**Selecting from crystals that contain germanium by density**

Among 15 crystals that contain germanium, which one has a density of 10.9 g/cm³ (within 0.2 g/cm³)? We compute candidates singly with SevenNet-l3i5 in SevenNet 0.13.0.

The mean atomic mass is known beforehand for every candidate, as the table shows.

| candidate | structure | mean atomic mass (u) |
|---|---|---|
| Ti2NbVGe8 | C222 | 68 |
| MnReGe2 | P2_1 | 97 |
| ZnGeO3 | C2/c | 37 |
| ScZr3Hf4Si4Ge4 | Cm | 90 |
| Zr2GeO6 | I4/mmm | 39 |
| MgScGe | P6_3/mmc | 47 |
| Na2ZnGeO4 | C2/m | 31 |
| Ge7C | Cm | 65 |
| V2CdGeO6 | R3 | 38 |
| Pt4Si5Ge3 | P-43m | 95 |
| Mg2SiGeO6 | C2/m | 25 |
| ZnCdGe2O6 | R3 | 42 |
| GeO2 | P4_32_12 | 35 |
| GeAs2Te2S2 | Imm2 | 77 |
| ZnAg2Ge | Heusler | 88 |

Earlier results for crystals that contain germanium show that those with a higher mean atomic mass mostly have a higher density. We use this to guide the choice.

The search begins with Ge7C and obtains 5.2 g/cm³.

The result falls short of the target. Next comes MnReGe2, whose mean atomic mass is higher at 97 u, and it yields 11.0 g/cm³.

The result satisfies the target 10.9 g/cm³, so the search ends here. It takes two runs.